Searching crystals of space group P4/mmm for a wanted density

We looked for a crystal among 10 crystals of space group P4/mmm whose density is 6.839 g/cm³, with a tolerance of 0.300 g/cm³. Each candidate was calculated in turn with PW91 in GPAW.

Here is the mean atomic mass of each candidate, which is known before the search starts.

| candidate | mean atomic mass (u) |
|---|---|
| TiGa | 58.8 |
| InCu6Sn | 76.9 |
| AgPd | 107.1 |
| HfTaC2 | 95.9 |
| ScGaN2 | 35.7 |
| ZrTaSi2 | 82.1 |
| La2ScAlO6 | 44.6 |
| LiMg | 15.6 |
| NbIr | 142.6 |
| Sb | 121.8 |

To pick candidates, we used a trend from earlier results for crystals of space group P4/mmm. There, a higher mean atomic mass mostly comes with a higher density. For ScGaN2, our first candidate, we get a density of 5.508 g/cm³. This is lower than we want, so we went to La2ScAlO6, whose mean atomic mass of 44.6 u is higher. We get 6.063 g/cm³. A linear estimate based on the last two results gives a mean atomic mass of about 57.0 u. Of the remaining crystals, TiGa is closest at 58.8 u, and its result is 6.194 g/cm³. From a straight line through the last two results, the target lies at a mean atomic mass of about 128.7 u. The nearest candidate left is Sb, with 121.8 u, giving 6.766 g/cm³. That is close enough, so this is the one.